The aim is to find, among 10 crystals that contain bismuth, one with a minimum direct gap of 2.096 eV, within 0.100 eV. Candidates are calculated one by one with PBE in VASP.

Candidates and their mean nearest-neighbour distance, from prior calculations:

| candidate | mean nearest-neighbour distance (Å) |
|---|---|
| RbKBi2O4 (C2) | 2.287 |
| Al3BiSb2 (I-4m2) | 2.719 |
| YBi2BrO4 (P4/mmm) | 2.431 |
| GaBiO3 (P6_3/mmc) | 2.042 |
| Ga2InBiO6 (R3) | 2.047 |
| YbMg2BiSb (P3m1) | 2.976 |
| Bi2Se3O10 (C2/c) | 1.787 |
| ScGa2BiO6 (R3) | 2.022 |
| BiF3 (Fm-3m) | 2.504 |
| RbLi6BiO6 (R-3m) | 2.078 |

For crystals that contain bismuth, previous results link a larger mean nearest-neighbour distance to a smaller minimum direct gap in most cases, which informs the next choice. The first candidate is ScGa2BiO6, with a calculated minimum direct gap of 3.196 eV. Since the value is above the target, a candidate with a larger mean nearest-neighbour distance follows: YBi2BrO4, at 2.431 Å. Result: 1.741 eV. A straight line through the last two results puts the target at a mean nearest-neighbour distance of about 2.331 Å. Of the remaining candidates, RbKBi2O4 comes nearest, with 2.287 Å. It gives 2.035 eV. The target value 2.096 eV is met by this crystal, and the search stops.